Which of 12 crystals that contain cobalt has a density of 13.4 g/cm³, within 0.3 g/cm³? We calculate the density one candidate at a time with PET-OMat-S in UPET.

Each candidate's mean atomic mass, already known, appears in the table below.

```
candidate   structure  mean atomic mass (u)
Ti3Co4Pt         R-3m                  71.8
Ga2CoCu       Heusler                  65.5
Ta4Co4NiRu     P4/mmm                 111.9
Co2Cu2AsP        P4mm                  58.5
Fe3Co          P4/mmm                  56.6
CoPtRuSi6       P-3m1                  58.2
CoRuWMo          Pmmm                 109.9
InCo        CsCl type                  86.9
MgCoO2         Pmn2_1                  28.8
Fe3Co10Pd        P3m1                  61.7
InCoNi           P3m1                  77.5
Mn2Fe5Co3      P4/mmm                  56.6
```

For crystals that contain cobalt, earlier results indicate that the density is mostly higher where the mean atomic mass is higher, and the search made use of this.

1. Starting with Ga2CoCu, the calculated density is 8.5 g/cm³.
2. With the result too low, the search moves to Ta4Co4NiRu, whose mean atomic mass of 111.9 u is higher, and obtains 13.3 g/cm³.

Its value matches the target of 13.4 g/cm³ within the tolerance, so this crystal is the one the search was looking for.